Our goal was a density of 4.302 g/cm³, within 0.020 g/cm³, for CoCu2SiS4 (I-42m). The question was which pressure gave this, and we found out by calculation with PBEsol in VASP 6.6.1. We could only run calculations at 0, 2.5, 5 and 10 GPa, so we limited the search to these settings.

At 0 GPa, the first calculation gave 4.208 g/cm³.

We were too low at this stage. Since pressure raises the density, we moved to 2.5 GPa, on the side that should correct this. That run gave 4.315 g/cm³.

The value lay within the tolerance, and the search was complete after two runs.

If we interpolated between our runs, exactly 4.302 g/cm³ would come at about 2.20 GPa.